The elastic constant C13 of crystals that contain lead and the search for a match

Which of 9 crystals that contain lead has an elastic constant C13 of 65.67 GPa, within 2.00 GPa? We calculate the elastic constant C13 for one candidate at a time, with PBE in CP2K 2026.2. For each candidate, the mean nearest-neighbour distance comes from earlier calculations. They are listed here.

| candidate | mean nearest-neighbour distance (Å) |
|---|---|
| BaPbF4 (R-3m) | 2.629 |
| GeSnPb2 (R3m) | 2.843 |
| Zn2GePbO6 (R3) | 1.991 |
| CdPb2Te2Se (P-3m1) | 3.097 |
| SiGe2Pb (P-4m2) | 2.554 |
| SiSn2Pb (R3m) | 2.728 |
| Ni3SnPbS2 (R-3m) | 2.375 |
| BaPbO2 (P4/mmm) | 2.719 |
| Ba2TiPbO6 (P4mm) | 2.168 |

Earlier results give a useful hint, at least for crystals that contain lead. The mean nearest-neighbour distances and elastic constants C13 mostly move in opposite directions. So a candidate with a larger mean nearest-neighbour distance likely has a lower elastic constant C13. SiGe2Pb comes first. It gives 33.58 GPa. That is too low. So the next crystal should have a smaller mean nearest-neighbour distance. We pick Ba2TiPbO6, with 2.168 Å. It gives 56.35 GPa. A linear estimate puts the ideal mean nearest-neighbour distance at about 2.010 Å. Among those left, Zn2GePbO6 is nearest with 1.991 Å. It gives 87.71 GPa. The search ends here without a match. Going by the results so far and the rule behind the search, the wanted crystal should have a mean nearest-neighbour distance between 1.991 Å and 2.168 Å. None of the untried candidates falls in that range. The closest result came from Ba2TiPbO6, at 56.35 GPa.